The target is a mean nearest-neighbour distance of 2.0694 Å for ZnO (rock salt), with a tolerance of 0.0030 Å. The setting varied is thickness of a film with (110) faces. Each run is a PBEsol+D3(BJ) calculation in SIESTA. The settings that can be computed are 6, 9, 12.1 and 15.1 Å.

The first calculation is done at 9 Å. It gives 2.0525 Å. Too low. A single run cannot show the direction, so 6 Å is tried next. It gives 2.0222 Å. Moving that way made things worse. The other side is tried next, at 15.1 Å. The result is 2.0788 Å. One result at 9 Å and one at 15.1 Å lie on either side of the target. The next run is at 12.1 Å, in between. It gives 2.0688 Å. The result meets the target within the tolerance. No further runs are needed.